# Matching a wanted volume per atom within crystals of three elements

Which of these 14 crystals of three elements has a volume per atom of 10.0 Å³, within 0.4 Å³? The volume per atom is calculated for one candidate at a time with PBE+D3(BJ) in VASP 6.6.1. The candidates and their known mean atomic mass are as follows.

| candidate | mean atomic mass (u) |
|---|---|
| Al2SbAs (P-4m2) | 63 |
| ZnSnO2 (Pmm2) | 54 |
| AlInO3 (cubic perovskite) | 38 |
| MoAsI (Pnma) | 99 |
| ZrHfSe4 (P2_1/m) | 98 |
| Sc4Te5Se (Cm) | 90 |
| Zr3Te4Se2 (P3m1) | 105 |
| GaInTe2 (P-3m1) | 110 |
| ReMoSe4 (Pmma) | 100 |
| Sb3AsSe6 (Cm) | 91 |
| Nb4Se7S (Pm) | 80 |
| TaMoS4 (P-6m2) | 68 |
| Mo2PTe2 (R-3m) | 96 |
| WMoTe4 (Cm) | 132 |

Earlier results for crystals of three elements show that those with a higher mean atomic mass mostly have a larger volume per atom. We use this to choose the next candidate.

1. For Zr3Te4Se2, the first candidate, the calculation gives 27.1 Å³.
2. The result is too high. We move to AlInO3, whose mean atomic mass is lower at 38 u, and get 10.1 Å³.

Found it after two runs. The search ends.